The aim is to find, among 12 crystals that contain carbon, a crystal whose density of states near the Fermi level equals 0.420 states/eV per atom to within 0.020 states/eV per atom. Candidates are evaluated successively by LDA calculations with Quantum ESPRESSO. Structural relaxation preceded the present calculations and was carried out with rev-vdW-DF2.

The mean atomic mass of each candidate, already known, is listed below.

| candidate | structure | mean atomic mass (u) |
|---|---|---|
| Si3Ge2SnC2 | P3m1 | 46.53 |
| CrBC | R-3m | 24.94 |
| MgTl2C2 | P-3m1 | 91.42 |
| SnC | Imm2 | 65.36 |
| SiC | NiAs type | 20.05 |
| Hf2Si3C5 | R3m | 50.13 |
| SnGeSiC | R3m | 57.86 |
| Si3Ge2PbC2 | P3m1 | 57.59 |
| SnC | rock salt | 65.36 |
| Si4Ge2SnC3 | R3m | 41.23 |
| Tl2PbC2 | P-3m1 | 128.00 |
| Sn2C3 | R3m | 54.69 |

The choice of the next candidate is informed by earlier results for crystals that contain carbon, in which the density of states near the Fermi level tends to be higher where the mean atomic mass is higher.

The initial candidate, Si4Ge2SnC3, returns a density of states near the Fermi level of 0.227 states/eV per atom. With the result too low, SnC (Imm2) is selected for its higher mean atomic mass (65.36 u). Its calculated value is 0.265 states/eV per atom. This result is too low, so a crystal with a higher mean atomic mass is chosen next: MgTl2C2, with a mean atomic mass of 91.42 u. It gives 0.414 states/eV per atom. With this result, the desired crystal has been found after three runs in total.